This search seeks the biaxial strain in the (001) plane at which the band gap of GaAl3N4 (Cm) equals 3.532 eV within 0.006 eV, computed with PBEsol in VASP 6.6.1. The accessible settings are restricted to -1.5, -1, -0.5 and 0 %.

At 0 %, the result is 3.456 eV. The first run, at an extreme setting, gave a value too low, so only settings on one side remain. -1 % is next and gives 3.536 eV. This satisfies the tolerance, and the search is complete after two runs.